**How to pick, from sheets that contain vanadium, a crystal with a chosen net spin moment per atom**

Here we search 8 sheets that contain vanadium for one with a net spin moment per atom of 0.106 μB, with a tolerance of 0.006 μB. Each step is an LDA (VWN) calculation in FLEUR MaX-R8.1 for a single candidate. Before these calculations, the crystal structures had been relaxed with a different method, PBE+D3(BJ).

Here is the density of states near the Fermi level for each candidate, as found in earlier calculations.

```
candidate                     form  DOS within 0.2 eV of the Fermi level (states/eV per atom)
HfVTe4                    2 layers                                                        0.6
VSe2                      4 layers                                                        0.8
HfVS4                     2 layers                                                        0.6
TaVTe4                    2 layers                                                        0.7
TiVTe4                    2 layers                                                        0.7
VAsBr                     2 layers                                                        1.0
VTe2       turned 180°, Te over Te                                                        0.8
TiVS4                 single layer                                                        0.6
```

A useful pattern from earlier results: among sheets that contain vanadium, a higher density of states near the Fermi level mostly comes with a smaller net spin moment per atom. We will use this as a guide.

1. To begin, we take TiVTe4, which gives 0.138 μB.
2. The result is above the target. Following the rule of thumb, we move to a higher density of states near the Fermi level and choose VTe2 (0.8 states/eV per atom), which gives 0.108 μB.

The search ends with VTe2, at 0.108 μB. That meets the target, and it needed two runs.